Adjusting the density of AlGaSbP (Pmm2) by varying the biaxial strain in the (010) plane

Our question concerns AlGaSbP (Pmm2): for which biaxial strain in the (010) plane is its density equal to 4.14 g/cm³, within a tolerance of 0.01 g/cm³? We answer it by calculation, using VASP with PBEsol. The available settings are limited to -2, -1, 0, +1 and +2 %, and the answer must be sought among these.

Our starting point is 0 %, which gives 4.26 g/cm³. The current value is too high. From physics we expect the following: stretching a crystal usually lowers its density. Following this, we continue with +2 % and obtain 4.14 g/cm³. With this result the target is met within the tolerance. In total the search required two runs.